Which of 12 crystals of space group R3c has a maximum zone-centre phonon frequency without LO shift of 231 cm⁻¹, within 20 cm⁻¹? The maximum zone-centre phonon frequency without LO shift is calculated for one candidate at a time with SevenNet-l3i5 in SevenNet. For each candidate, the table lists the bulk modulus obtained in earlier calculations.

```
candidate	bulk modulus (GPa)
Au3AsSe3	26
ScAlO3	185
Na3AsSe3	16
ZrNiO3	163
HfNiO3	175
HfZnO3	146
InFeO3	164
HfMnO3	169
ScInO3	160
AlGaO3	211
NiSnO3	161
GdGaO3	130
```

A guide for the search comes from earlier results for crystals of space group R3c. Within this group, a higher bulk modulus mostly goes with a higher maximum zone-centre phonon frequency without LO shift.

1. AlGaO3 is calculated first, and its maximum zone-centre phonon frequency without LO shift is 684 cm⁻¹.
2. The value is too high, so the search turns to a lower bulk modulus: Au3AsSe3, at 26 GPa, gives 236 cm⁻¹.

The deviation is within the tolerance. The crystal sought has therefore been found after two runs.